### Searching among films that contain aluminium for a crystal with a chosen electron affinity

The search covers 8 films that contain aluminium and looks for an electron affinity of 2.5 eV, allowing 0.1 eV. Candidates are calculated singly with SCAN, using VASP. Structural relaxation was carried out earlier with PBE, and the relaxed structures served as input for these calculations. As a starting point, the workflow draws on earlier calculations of the band gap, listed here for every candidate.

| candidate | crystal structure | film | band gap (eV) |
|---|---|---|---|
| AlB2N3(100) | I-4m2 | 8.2 Å | 1.867 |
| Sc3AlN4(11-20) | R-3m | 4.7 Å | 0.262 |
| NaAlO2(010) | Pna2_1 | 7.1 Å | 3.472 |
| AlGa3O6(100) | – | 12 Å, Al at the surface | 2.887 |
| Al2O3(0001) | R-3c | 8.7 Å | 5.416 |
| AlCuS2(110) | I-42d | 9.4 Å | 1.716 |
| Al2InAs3(010) | Imm2 | 12.4 Å | 1.124 |
| Al2BAs3(11-20) | P3m1 | 7.7 Å | 1.095 |

For films that contain aluminium, a larger band gap has mostly been found together with a smaller electron affinity in earlier results. The search uses this to decide which candidate to calculate next. Starting the search, AlGa3O6(100) is calculated first and gives 4.2 eV. Since the result lies above the target, a crystal with a larger band gap is taken next: Al2O3(0001), at 5.416 eV, which gives 1.5 eV. With the last result too low, NaAlO2(010) is chosen next for its smaller band gap of 3.472 eV. Its calculation gives 2.5 eV. Since the result lies within the tolerance around the target of 2.5 eV, this crystal is the one sought, and the search is complete.